At which thickness of a film with (110) faces does the mean nearest-neighbour distance of BAs (zinc blende) reach 2.040 Å, within 0.002 Å? We answer this with calculations using PET-OMAD-S in UPET. The calculations can be done only at 6.8, 11.8, 16.9 and 22 Å.

The first setting tried is 6.8 Å. It yields 2.018 Å.

The first run was made at an extreme setting. Its result was too low. That leaves only the settings on one side. The next choice is 11.8 Å, which gives 2.041 Å. The tolerance is met. The search took two runs in total.